On the share of Cl replaced by I required for a given lattice parameter a of InTlBrCl (P4mm)

The question is at which share of Cl replaced by I the lattice parameter a of InTlBrCl (P4mm) reaches 3.9717 Å, within 0.0100 Å. I approached it with PBE calculations in VASP. Calculations can only be run at the following settings: 0, 25, 50, 75 and 100 %.

At 25 %, the calculation gives 4.0221 Å.

Because the result is too high and the trend is not yet known, I ran a second calculation at 50 %. The result was 4.0792 Å.

Drawing a straight line through the two most recent points puts the target near 3 %, so the next run is at 0 %, the closest setting available, and it yields 3.9682 Å.

This agrees with 3.9717 Å within the tolerance, so no further runs are needed.